### The biaxial strain in the (001) plane at which GaAlN2 (P-4m2) attains a prescribed minimum direct gap

The minimum direct gap of GaAlN2 (P-4m2) is to be brought to 2.751 eV, within 0.004 eV, by choosing the biaxial strain in the (001) plane. Calculations use PBE+D3 in VASP. Only the settings -1, -0.5, 0, +0.5 and +1 % are available for calculation.

At 0 %, the first run yields 2.774 eV. The result is above the target. A second run at +1 % is needed to find the direction. It gives 2.732 eV.

A linear estimate gives about +0.55 %. The nearest setting that can be used is +0.5 %. It gives 2.753 eV. This result matches the target of 2.751 eV within the tolerance. The search ends here, after three runs.

The table below lists all runs described above in the order in which they were made.

```
strain (%)  minimum direct gap (eV)
0                             2.774
1                             2.732
0.5                           2.753
```